In this example we search for a value of the biaxial strain in the (010) plane. At that value, the density of ZrHf4Ti3O4 (Cm) should be 9.95 g/cm³, give or take 0.02 g/cm³. We use PBEsol in VASP for every run. Keep in mind that only a few settings are available. They are -1.6, -0.8, 0, +0.8 and +1.6 %.

Our starting point is +1.6 %. There the calculation gives 9.83 g/cm³.

The current value is too low. Here the physics helps, since stretching a crystal usually lowers its density. The next setting is therefore +0.8 %. It gives 9.94 g/cm³. This is within the tolerance. So the search stops here.